Finding the biaxial strain in the (001) plane that gives NiB (Cmcm) the density we want

Which biaxial strain in the (001) plane gives NiB (Cmcm) a density of 7.325 g/cm³, to within 0.010 g/cm³? We find out by calculating with PET-MAD-S 1.6 in UPET. The runs are limited to 0, +1, +2 and +3 %, and nothing in between.

We start at +3 % and get 7.076 g/cm³. Right now we are too low. Here the physics helps: stretching a crystal usually lowers its density. That points us to +2 %, which gives 7.155 g/cm³.

A straight line through the last two runs hits the target at about -0.2 %. The nearest setting we can use is 0 %, and it gives 7.321 g/cm³. This one lands close enough to 7.325 g/cm³, inside the tolerance, and the search ends.